At what share of Cs replaced by Rb does the density of Cs2AgBiF6 (Fm-3m) come to 5.718 g/cm³, within 0.030 g/cm³? To answer this, we ran calculations with PBEsol in GPAW 26.7.0 at a sequence of settings. The set of settings we were able to run comprises 0, 25, 50, 75 and 100 % and nothing else.

A first run at 75 % yielded 5.252 g/cm³. As the value fell short of the target and one point could not show the way, we added a run at 100 %, which returned 5.083 g/cm³. A linear estimate from the latest two points places the target at roughly 6 %, and the run at the nearest setting, 0 %, returned 5.724 g/cm³. The result matches the target of 5.718 g/cm³ within the tolerance, and with three runs made the search was finished.